Finding the biaxial strain in the (001) plane that gives Pt4Te3Se4S (Cm) the density we want

At what biaxial strain in the (001) plane does the density of Pt4Te3Se4S (Cm) reach 9.24 g/cm³, to within 0.03 g/cm³? In this example we answer that question with r2SCAN+D3(BJ) calculations in VASP. Each calculation has to use one of the settings listed here: 0, +1.2, +2.4 and +3.6 %.

Our first calculation is at 0 %. The result is 9.44 g/cm³. So far the value is too high. Since stretching a crystal usually lowers its density, the next setting to try is +2.4 %, which gives 9.06 g/cm³. Fitting a straight line to the last two runs puts the target at about +1.3 %. Running at the nearest available setting, +1.2 %, we obtain 9.25 g/cm³. This is near enough to 9.24 g/cm³, so we stop after three runs.